I looked for a crystal among 12 crystals that contain tellurium whose band gap is 3.063 eV, allowing 0.200 eV either way, using G0W0@PBEsol in VASP on one candidate at a time. The geometries come from an earlier relaxation with PBE.

Below are the candidates with their known mean atomic mass.

```
candidate             mean atomic mass (u)
GeTe (rock salt)                     100.1
La2TeO6 (R-3)                         55.7
Li2Te (antifluorite)                  47.2
ZnTe (zinc blende)                    96.5
Y2TeO2 (I4/mmm)                       67.5
Li2ZrTeO6 (R3)                        32.9
ZnCdTe2 (P3m1)                       108.2
HfTeH2O6 (R-3)                        40.4
HgTe (P3_221)                        164.1
MgTe (zinc blende)                    76.0
CdTe (zinc blende)                   120.0
Pb2TeSe (P4/mmm)                     155.2
```

Among crystals that contain tellurium, a higher mean atomic mass has mostly gone with a smaller band gap in earlier results, so I let that guide which candidate to try.

I start with Li2ZrTeO6, which gives 4.870 eV. To bring the value down I go to a higher mean atomic mass: MgTe at 76.0 u gives 3.505 eV. Drawing a straight line through the two most recent results, the target corresponds to a mean atomic mass of roughly 90.0 u. Of the candidates left, ZnTe (96.5 u) is nearest, and its result is 1.907 eV. I made three runs in total and stop here. The mean atomic mass of the wanted crystal should lie between 76.0 u and 96.5 u, according to the results and the guiding rule, yet no candidate left to try falls between those values. The closest I came was 3.505 eV, for MgTe.